Among 11 point defects in crystals that contain arsenic, which one has a change in volume per atom of 1.95 %, within 0.20 %? r2SCAN calculations in GPAW are run for one candidate at a time. The table below gives the distance to the site's neighbours of every candidate. These values come from earlier calculations.

| candidate | crystal structure | defect | mean distance to neighbours (Å) |
|---|---|---|---|
| Al5InAs6 | Cm | Sn-doped, cell of 24 atoms | 2.6621 |
| Al2GaAs3 | P3m1 | Sb-doped, cell of 24 atoms | 2.5881 |
| AlGa2As3 | Cmc2_1 | Te-doped, cell of 24 atoms | 2.7018 |
| Ga4In2SbAs5 | P3m1 | 20% Si | 2.4503 |
| PtAs2 | Pa-3 | Co-doped, cell of 24 atoms | 2.3924 |
| AlGaIn2As4 | P3m1 | Zn-doped, cell of 32 atoms | 2.4798 |
| Ga3InAs4 | P-43m | 25% Si | 2.4638 |
| AlInAs2 | P-3m1 | 25% Sn | 3.1118 |
| AlAs | rock salt | 12.5% Zn | 2.6502 |
| Al4AsP3 | Pm | S-doped, cell of 32 atoms | 2.4545 |
| SrPd2As2 | I4/mmm | 25% Ag | 2.6492 |

For point defects in crystals that contain arsenic, distance to the site's neighbours and change in volume per atom mostly rise together: a larger distance to the site's neighbours, a larger change in volume per atom. This guides which candidate comes next. The first candidate is Ga4In2SbAs5 with 20% Si. Its change in volume per atom is -1.05 %. That is too low. So the next candidate has a larger distance to the site's neighbours: Sn-doped Al5InAs6, with 2.6621 Å. It gives 2.49 %. A straight line through the last two points meets the target near a distance to the site's neighbours of 2.6298 Å. Among those left, SrPd2As2 with 25% Ag is nearest with 2.6492 Å. Its result is 2.33 %. The result is above the target. Sb-doped Al2GaAs3 has a smaller distance to the site's neighbours (2.5881 Å) and is tried next. It gives 2.00 %. That matches 1.95 %. Search done after four runs.